At what biaxial strain in the (100) plane does ZrHfO4 (Pc) have a volume per atom of 11.476 Å³, within 0.020 Å³? Calculations with PBE in VASP answer this. Of all possible settings, only 0, +0.5, +1 and +1.5 % are covered by calculations.

At +0.5 %, the starting point, the result is 11.508 Å³. At this point the value is too high. From physics, stretching a crystal usually gives it more volume, so 0 % comes next, with a result of 11.430 Å³. Settings 0 % and +0.5 % sit next to each other, and their results enclose 11.476 Å³ without either falling within the tolerance. Closest is +0.5 %, giving 11.508 Å³. A linear estimate puts the target at about +0.29 %.